# Choice of pressure for a target minimum direct gap in ZrHf2O6 (P-3m1)

For ZrHf2O6 (P-3m1), the minimum direct gap is to be brought to 3.914 eV, within 0.008 eV, by choice of pressure. Each run is a calculation with RPBE in SIESTA 5.4.2. The geometries come from an earlier relaxation with r2SCAN. Runs can be carried out at 0, 5, 10 and 15 GPa and at no other setting.

At 10 GPa, the first run yields 3.868 eV.

The value is too low, and the direction is not yet known. A second run at 5 GPa gives 3.814 eV.

Fitting a straight line to the last two runs gives roughly 14.3 GPa. The closest setting is 15 GPa, where the value is 3.918 eV.

The tolerance is met, so no further run is needed.